Search over strain along [010] under uniaxial stress for a given transverse strain of SnPbTeS (C2/m)

Using VASP with PBE, a series of runs is made to locate the strain along [010] under uniaxial stress at which the transverse strain of SnPbTeS (C2/m) matches -0.16 % to within 0.03 %. Only the settings -1, -0.5, +0.5 and +1 % are available for these runs.

At +1 %, the starting point, the result is -0.32 %. The value so far is too low. Since a crystal that is stretched in one direction usually shrinks across it, the next setting lies on the side this indicates, and -0.5 % gives 0.15 %. Fitting a straight line to the last two results puts the target at roughly +0.49 %. The closest setting that can be used is +0.5 %, and it gives -0.17 %. The result is within tolerance, which concludes the search.